The runs below seek the pressure at which PbTe (CsCl type) has a Fermi velocity of 6.013 ×10⁵ m/s, within 0.050 ×10⁵ m/s. All of them were carried out with r2SCAN in VASP. Runs can be carried out at 0, 1.5, 3 and 4.5 GPa and at no other settings.

The initial run is made at 3 GPa and gives 6.337 ×10⁵ m/s. The value is above the target. Since one run alone does not tell in which direction to go, a second one follows at 4.5 GPa, giving 6.638 ×10⁵ m/s.

A straight line through the last two runs reaches the target at about 1.4 GPa. The nearest available setting is 1.5 GPa, and the run there gives 6.020 ×10⁵ m/s. The result falls within the tolerance around the target 6.013 ×10⁵ m/s, which ended the search after three runs.